# The pressure at which KPb2PCl2 (P-6m2) reaches the wanted density

The question was which pressure brings the density of KPb2PCl2 (P-6m2) to 5.836 g/cm³, give or take 0.050 g/cm³. I answered it with PET-MAD-S 1.6 runs in UPET 0.3.1. We can only run it at 0, 2, 4, 6 and 8 GPa.

The first run, at 0 GPa, gave 5.309 g/cm³.

So far the value is too low. Since pressure raises the density, the next setting should be 2 GPa. It gives 5.607 g/cm³.

From the last two runs, a linear estimate gives roughly 3.5 GPa. So I ran 4 GPa, the nearest setting. That gave 5.864 g/cm³.

This lies within the tolerance of the target. The search took three runs.